Calculations with PBEsol in GPAW are run on one candidate at a time to find which of 10 crystals that contain hafnium has a mean nearest-neighbour distance of 2.507 Å, within 0.020 Å. The mean atomic mass of each candidate is already known and is listed below.

```
candidate           mean atomic mass (u)
HfTiCN (P3m1)                       63.1
HfSnSe4 (I-4)                      102.2
ZrHfC2 (R-3m)                       73.4
SrHf2PbO6 (P4/mmm)                  74.8
Hf2Ta (P3m1)                       179.3
HfTiVN3 (P3m1)                      53.2
Hf6SiSnB (P-6)                     136.5
HfNb2VSi8 (Imm2)                    53.3
HfN (NiAs type)                     96.2
HfSi (NiAs type)                   103.3
```

Earlier results for crystals that contain hafnium show that those with a higher mean atomic mass mostly have a larger mean nearest-neighbour distance, which guides the choice. Starting with SrHf2PbO6, the calculated mean nearest-neighbour distance is 2.226 Å. That is too low. The next candidate has a higher mean atomic mass: HfSi (103.3 u), which gives 2.700 Å. The straight line through the two latest results meets the target at a mean atomic mass near 91.7 u. The next candidate, HfN (96.2 u), returns 2.256 Å. The last result is too low, so a crystal with a higher mean atomic mass comes next: HfSnSe4, at 102.2 u. It gives 2.523 Å. That matches the target of 2.507 Å within the tolerance, so this is the crystal looked for, found after four runs.